This search covers 10 crystals of space group P3m1. The goal is an elastic constant C12 of 108 GPa within 3 GPa, and we calculate candidates one at a time using SevenNet-l3i5 in SevenNet. For each candidate, the mean nearest-neighbour distance from earlier calculations is as follows.

\begin{tabular}{lr}
\hline
candidate & mean nearest-neighbour distance (Å) \\
\hline
Cd5HgSe3S3 & 2.606 \\
Zn5CoO6 & 2.003 \\
Hg2SeS & 2.643 \\
MgZnTe2 & 2.734 \\
Ta2GeC & 2.181 \\
GaInBiAs & 2.707 \\
MgZn2CdSe4 & 2.531 \\
Ga2InAs2P & 2.470 \\
ZnHgAsBr & 2.595 \\
CoNiPt & 2.540 \\
\hline
\end{tabular}

Earlier results for crystals of space group P3m1 show that those with a larger mean nearest-neighbour distance mostly have a lower elastic constant C12, which helps choose where to look next.

The first candidate is ZnHgAsBr, and its elastic constant C12 comes out as 21 GPa.

Too low a value calls for a smaller mean nearest-neighbour distance. The candidate Zn5CoO6, with 2.003 Å, is calculated next and gives 109 GPa.

That fits the target of 108 GPa, so this crystal is the answer.